The question is which of 12 crystals that contain barium has a band gap of 3.632 eV, within 0.100 eV. The band gap is calculated one candidate at a time with WC in PySCF 2.15.1. The geometries used here come from an earlier relaxation with PBEsol. For every candidate, the mean atomic mass is known in advance. It is listed below.

```
candidate,mean atomic mass (u)
BaTiO3 (cubic perovskite),46.6
Ba2P (R-3m),101.9
BaSO3 (P2_1/m),43.5
BaSeO3 (P2_1/m),52.9
BaSe (rock salt),108.2
BaTeO3 (P2_1/m),62.6
Ba2CdAs2 (Cmc2_1),107.4
BaO2 (I4/mmm),56.4
BaTiO3 (P4mm),46.6
BaCaLi2As2 (P-3m1),56.9
BaSe3 (P-42_1m),93.6
BaCaLi2Bi2 (P-3m1),101.5
```

The choice of candidates follows a trend seen in earlier results for crystals that contain barium. In these, a higher mean atomic mass usually comes with a smaller band gap. First, BaCaLi2Bi2 is calculated. The result is 0.000 eV. The value is below the target. The next candidate needs a lower mean atomic mass. BaSO3 has 43.5 u and gives 4.221 eV. From a linear estimate through the last two points, the target lies at a mean atomic mass of about 51.6 u. BaSeO3, at 52.9 u, comes closest and returns 3.661 eV. The tolerance is met by this crystal. The search took three runs in total.